The task is to find the pressure at which CuAgCl2 (P-4m2) has a lattice parameter c of 6.29 Å, within 0.02 Å. The calculations are carried out with PBEsol in GPAW. Calculations are possible at 0, 1, 3 and 4 GPa, but not at any setting in between.

A first run at 0 GPa yields 5.98 Å.
At the extreme setting the value is too low. With no setting further out to try, the search has to continue on the opposite side, and 1 GPa is the next candidate. Its result is 6.05 Å.
From a straight line through the two most recent points, the target lies near 4.4 GPa. At 4 GPa, the nearest available setting, the result is 6.41 Å.
A straight line through the last two runs reaches the target at about 3.0 GPa. The nearest available setting is 3 GPa, which gives 6.29 Å.
This result is close enough to the target, so no further runs are needed.